### Finding the strain along [11-20] under uniaxial stress that gives SrLi2HfGe2 (P-62m) the wanted density

The task is to find out at which strain along [11-20] under uniaxial stress the density of SrLi2HfGe2 (P-62m) equals 6.024 g/cm³, within 0.006 g/cm³, using calculations with PET-MAD-S 1.6+D3(BJ) in UPET. For this question, the runs are limited to -3.6, -2.4, -1.2 and 0 %. Other settings cannot be computed here.

We start at 0 % and get 5.943 g/cm³. The current result is too low. We can use what we know, namely that stretching a crystal usually lowers its density, to pick −1.2 % as the next setting. It gives 5.983 g/cm³.

A linear estimate based on the last two runs points to about −2.4 %. At −2.4 %, the nearest available setting, the result is 6.024 g/cm³. We have hit the target of 6.024 g/cm³ closely enough, so no more runs are needed. In total the search took three runs.